The question addressed here is which of 10 crystals that contain aluminium has a formation energy of -3.071 eV/atom, within 0.100 eV/atom. The formation energy is calculated for one candidate at a time with MACE-MPA-0 in MACE.

The table below lists the mean nearest-neighbour distance of every candidate, taken from earlier calculations.

| candidate | structure | mean nearest-neighbour distance (Å) |
|---|---|---|
| ZrAlSiC | P4/mmm | 2.41 |
| Al2In3As3N2 | Cm | 2.20 |
| Al2BN3 | Cm | 1.71 |
| TiAl3O6 | R3 | 1.89 |
| YTiAl2O6 | R32 | 1.94 |
| AlInO3 | I4/mcm | 1.95 |
| SrAlSi | P-6m2 | 2.77 |
| MgAlGa3CdS8 | R3m | 2.45 |
| AlGa3AsN3 | Cm | 2.02 |
| NbAl5Ir2 | I4/mmm | 2.58 |

For crystals that contain aluminium, the mean nearest-neighbour distance and the formation energy have been found to rise together in most cases, which informs the selection of the next candidate.

The initial candidate, NbAl5Ir2, gives a value of -0.635 eV/atom.

This result is too high, so a crystal with a smaller mean nearest-neighbour distance is taken next: TiAl3O6, whose mean nearest-neighbour distance is 1.89 Å. It gives -3.068 eV/atom.

The result matches the target of -3.071 eV/atom, so this crystal is the one sought, found after two runs.